The goal is a mean nearest-neighbour distance of 2.4629 Å for Si5Ge3Sn4 (Cm), with a tolerance of 0.0050 Å. We vary the pressure and calculate each case with PET-MAD-S 1.6 in UPET. The choice is restricted. Runs are possible at 0, 2, 4, 6 and 8 GPa, and not at values in between.

Our first run is at 2 GPa. It yields 2.4482 Å. Here the result is too low. Since pressure usually brings the atoms closer together, we can tell where to look rather than guess. The next run uses 0 GPa, and it yields 2.4735 Å. No setting gives a result within the tolerance. The target, 2.4629 Å, lies between the results for the neighbours 0 GPa and 2 GPa. The closer of these is 0 GPa, at 2.4735 Å. If we interpolate linearly, the target would be reached at about 0.8 GPa.